To find the biaxial strain in the (001) plane at which CdAs (Pbca) has a mean nearest-neighbour distance of 2.538 Å (within 0.001 Å), I ran a series of PET-OMAD-S calculations in UPET 0.3.1. No settings other than -0.8, 0, +0.8 and +1.6 % can be used for the runs.

At 0 %, the calculation gives 2.543 Å. Because stretching a crystal usually moves its atoms apart, and the current value is too high, the appropriate next step is −0.8 %. The run there gives 2.538 Å. This meets the target within the tolerance. The search is complete after two runs.